Which thickness of a film with (10-10) faces gives LiCl (wurtzite) the minimum direct gap we want?

At which thickness of a film with (10-10) faces does the minimum direct gap of LiCl (wurtzite) reach 5.835 eV, within 0.010 eV? I answer this with PBE calculations in GPAW. I can only run the calculations at 3.4, 6.8, 10.2 and 13.6 Å, so the answer must be picked from these settings.

The first calculation is at 13.6 Å. It gives 5.768 eV. Because the first setting was already the last one available in its direction, a value that is too low leaves me with one side to search. I pick 6.8 Å and obtain 5.832 eV. Close enough: the search finishes here, after two runs in total.